**Determination of the strain along [001] under uniaxial stress yielding a specified uniaxial stress for CuPt3 (Pmmm)**

The question is at which strain along [001] under uniaxial stress the uniaxial stress of CuPt3 (Pmmm) comes to 3.519 GPa, within 0.500 GPa. It was answered by calculations with MACE-MPA-0 using MACE 0.3.16. Calculations can be performed only at the following settings: -2.4, -1.2, +1.2 and +2.4 %.

The search was begun at -1.2 %, where -2.705 GPa was obtained. The result up to this point was too low. This, together with the fact that more stretching needs more tensile stress, led to +1.2 % being calculated next, and 2.050 GPa was obtained.

A linear estimate from the last two runs places the target near +1.9 %. The run was made at +2.4 %, the closest setting available, and gave 3.485 GPa. As this falls within the tolerance, no further settings were examined.